### Adjusting biaxial strain in the (0001) plane to reach a given density of states near the Fermi level in ReMoSe2S2 (P-6m2)

The biaxial strain in the (0001) plane that brings the density of states near the Fermi level of ReMoSe2S2 (P-6m2) to 0.34 states/eV per atom ± 0.01 states/eV per atom is sought, using r2SCAN in VASP. Structural relaxation was done separately, with PBE+D3(BJ), before these runs. Runs are possible only at -1.6, -0.8, 0, +0.8 and +1.6 %.

The search begins at 0 %, with a result of 0.38 states/eV per atom. Above target, direction unknown. Next run at +0.8 %: 0.42 states/eV per atom. The last two runs, joined by a straight line, meet the target at roughly −0.80 %. The next run is at −0.8 %: 0.34 states/eV per atom. The target is met within the tolerance, which ends the search.